## The net spin moment per atom across crystals that contain iron and the choice of a candidate

In this protocol the net spin moment per atom of 11 crystals that contain iron is calculated one crystal after the other with PBEsol in Quantum ESPRESSO until one of them reaches 1.81 μB within 0.07 μB.

The following table lists the density of states near the Fermi level of each candidate, as known from earlier calculations.

| candidate | structure | DOS within 0.2 eV of the Fermi level (states/eV per atom) |
|---|---|---|
| MnFe3CoPd3 | P-4m2 | 1.01 |
| Fe2CoNi2Pt3 | Pmmm | 0.61 |
| Mn2Fe2Ni3Pt | Amm2 | 0.95 |
| Nb2CrFe | P4/mmm | 0.73 |
| Sr2MnFeO6 | Fm-3m | 0.31 |
| MnFe2Ni2Pt3 | Cmmm | 0.90 |
| Cd2FeAgO4 | P2/m | 0.27 |
| Ti4FeCoIr2 | R-3m | 0.67 |
| KBaFe4As4 | C2/m | 0.80 |
| FeNi2Cu | R3m | 0.99 |
| Fe3Co5 | Amm2 | 1.08 |

Among crystals that contain iron, a higher density of states near the Fermi level has in earlier results mostly gone together with a larger net spin moment per atom. The search uses this to decide which candidate to try.

The search starts with Sr2MnFeO6, whose net spin moment per atom is calculated to be 0.68 μB. The result is below the target, so we continue with Nb2CrFe, a candidate with a higher density of states near the Fermi level (0.73 states/eV per atom), and obtain 0.10 μB. Contrary to the guiding rule, Nb2CrFe moved the result away from the target, indicating that more than the density of states near the Fermi level is involved. We continue with the remaining candidates. To raise the value toward the target, a crystal with a higher density of states near the Fermi level is chosen next: Fe3Co5, at 1.08 states/eV per atom, which gives 1.92 μB. The straight line through the last two results hits the target near 1.06 states/eV per atom in density of states near the Fermi level. Of the crystals left, MnFe3CoPd3 is nearest, with 1.01 states/eV per atom. It comes out at 1.82 μB. That agrees with the target of 1.81 μB closely enough, so this is the crystal in question, and the search stops.